The volume per atom of WMoO6 (P4/mmm) should come to 14.40 Å³, within 0.02 Å³. The question is which biaxial strain in the (001) plane achieves this. Runs with PET-OMat-S in UPET are used to find out. Only 0, +0.5, +1 and +1.5 % can be used. Other settings are not available for runs.

First run: at 0 %, the value is 14.12 Å³. The value so far is too low. It is known that stretching a crystal usually gives it more volume. The next setting is therefore +1 %. It gives 14.40 Å³. This lies within the tolerance. The search took two runs.